### Search over biaxial strain in the (001) plane for a target mean nearest-neighbour distance of Fe3CoNi4Pd4 (Pmm2)

Task: find the biaxial strain in the (001) plane at which Fe3CoNi4Pd4 (Pmm2) has a mean nearest-neighbour distance of 2.5831 Å ± 0.0001 Å, using EAM in LAMMPS. Only -1.6, -0.8, 0, +0.8 and +1.6 % are available as settings for the runs.

The run at 0 % comes first and returns 2.5828 Å.

So far the result is too low, and stretching a crystal usually moves its atoms apart. The search therefore moves to +1.6 % and obtains 2.5839 Å.

From a straight line through the last two points, the target lies at about +0.44 %. At +0.8 %, the nearest available setting, the run gives 2.5835 Å.

The target 2.5831 Å is bracketed by the neighbouring settings 0 % and +0.8 %, but neither result is close enough, so the search stops without a hit. 0 % is closest at 2.5828 Å. Interpolating linearly yields about +0.34 %.